### Adjustment of biaxial strain in the (001) plane to reach the required in-plane stress of Ni6Pd2SiGe7 (Pm)

For Ni6Pd2SiGe7 (Pm), the biaxial strain in the (001) plane is varied until the in-plane stress equals 0.86 GPa within 0.10 GPa. Each run is a SevenNet-0 calculation in SevenNet. The accessible settings are limited to -1, -0.5, +0.5 and +1 %.

The search starts at -0.5 %, which gives -0.58 GPa.
The current value is too low. Since more stretching needs more tensile stress, the next run uses +1 %. It gives 1.22 GPa.
From a straight line through the two latest results, the target falls at roughly +0.70 %. The closest available setting is +0.5 %. It yields 0.61 GPa.
The results for the adjacent settings +0.5 % and +1 % enclose 0.86 GPa, yet each lies outside the tolerance. The closest result belongs to +0.5 % and amounts to 0.61 GPa. Joining the two results by a straight line gives an estimate of about +0.70 % for the target.